## A target band gap among crystals that contain oxygen

The search looks among 10 crystals that contain oxygen for one with a band gap of 0.888 eV, within 0.100 eV. Each candidate is calculated in turn with PBE in Quantum ESPRESSO. For each candidate, the formation energy was calculated earlier. These values appear below.

```
candidate           formation energy (eV/atom)
CdFeO2 (Pmmm)                            -0.76
CdSi2SnO7 (C2)                           -2.12
KMg3ZnAsO3 (Amm2)                        -1.51
ScHO2 (Pnma)                             -2.61
Na5In3O4 (Cmmm)                          -0.92
MgSn2O5 (Cmcm)                           -1.86
La2YAlO6 (Pm)                            -3.27
TiGeO4 (P-4m2)                           -2.15
Ba2TaRuO6 (P4/mmm)                       -2.42
MgCd2Co3O6 (Cm)                          -1.04
```

Among crystals that contain oxygen, a higher formation energy mostly goes with a smaller band gap, according to earlier results. The search made use of this. The first candidate is CdFeO2. Its band gap is 0.000 eV. The result is below the target. So the next candidate has a lower formation energy: Na5In3O4, at -0.92 eV/atom. It gives 0.000 eV. This is too low. A crystal with a lower formation energy is next. This is MgCd2Co3O6, with a formation energy of -1.04 eV/atom. It gives 0.000 eV. The result is too low. The next crystal, KMg3ZnAsO3, has a lower formation energy of -1.51 eV/atom. It yields 0.862 eV. This is the crystal that was looked for. No further crystals were checked.